The question is which share of Co replaced by Ni brings the density of states near the Fermi level of Co5Cu (Cm) to 0.873 states/eV per atom, within 0.003 states/eV per atom. Calculations with rSCAN in VASP answer it. These calculations start from structures relaxed with PBE. The set of possible settings is limited to 0, 20, 60 and 80 %.

At 0 %, the first result is 0.865 states/eV per atom. The first setting lay at the edge of the range. The resulting value was too low. The search could only continue in one direction. It continued with 60 %. The value there is 0.942 states/eV per atom. Results at 0 % and 60 % enclose the target. The search moves to 20 %, which gives 0.873 states/eV per atom. This matches the target within the tolerance. The search ends here.